# Tuning of the mean nearest-neighbour distance of GaIn5As6 (Cm) by biaxial strain in the (001) plane

For GaIn5As6 (Cm), the biaxial strain in the (001) plane giving a mean nearest-neighbour distance of 2.605 Å within 0.001 Å is located with r2SCAN calculations in VASP. Calculations can be carried out only at 0, +1.2, +2.4 and +3.6 %.

The first run, at +1.2 %, gives 2.592 Å.
It is known that stretching a crystal usually moves its atoms apart. With the current value too low, +3.6 % was therefore chosen next, and 2.605 Å was obtained.
With this, 2.605 Å is matched within the tolerance after two runs, and the search is closed.